Search among films that contain selenium for a target minimum direct gap

Of 14 films that contain selenium, one was sought with a minimum direct gap of 1.987 eV, within 0.080 eV. The minimum direct gap was calculated candidate by candidate, using PBEsol in Quantum ESPRESSO 7.5. Values of mean nearest-neighbour distance from earlier calculations, one per candidate:

| candidate | crystal structure | film | mean nearest-neighbour distance (Å) |
|---|---|---|---|
| Sb4Te3Se3(110) | P-1 | 14.0 Å | 2.757 |
| Zn5Te4Se(100) | I-4 | 4.7 Å | 2.495 |
| ZnCd2SeS2(100) | Imm2 | 6.1 Å | 2.376 |
| ZnHgSe2(11-20) | P3m1 | 6.2 Å | 2.451 |
| Zn2SeS(11-20) | R3m | 3.9 Å | 2.277 |
| Hg2SeS(11-20) | P3m1 | 4.3 Å | 2.462 |
| Hg5Te3Se2(11-20) | R3m | 9.0 Å | 2.671 |
| Ti3SeO5(001) | – | 14 Å, Se at the surface | 1.883 |
| Pb4TeSe2S(100) | I4/mmm | 15.4 Å | 2.923 |
| Cd3HgTe3Se(11-20) | R3m | 9.1 Å | 2.713 |
| Pb2TeSe(100) | C2/m | 14.5 Å | 2.977 |
| Pb5SeS4(11-20) | R-3m | 8.4 Å | 2.737 |
| Cd2TeSe(11-20) | R3m | 4.5 Å | 2.618 |
| ZnBe3Se2S2(11-20) | R3m | 9.0 Å | 2.133 |

For films that contain selenium, earlier results showed mean nearest-neighbour distance and minimum direct gap moving in opposite directions: where the mean nearest-neighbour distance was larger, the minimum direct gap was mostly smaller. The candidates were chosen accordingly. A first calculation on Sb4Te3Se3(110) gave a minimum direct gap of 0.355 eV. Too low, so a crystal with a smaller mean nearest-neighbour distance was taken next: ZnBe3Se2S2(11-20) (mean nearest-neighbour distance 2.133 Å). It gave 2.394 eV. A straight line through the last two results put the target at a mean nearest-neighbour distance of about 2.258 Å. Of those left, Zn2SeS(11-20) came nearest (2.277 Å) and gave 2.639 eV. The run on Zn2SeS(11-20) did not follow the rule of thumb and took the result away from the target. Other factors besides the mean nearest-neighbour distance were at work. The search went on. Since the value was too high, the next candidate needed a larger mean nearest-neighbour distance. Zn5Te4Se(100), at 2.495 Å, was run and gave 1.992 eV. Its result lay within the tolerance, so this was the crystal looked for. The search ended after four runs.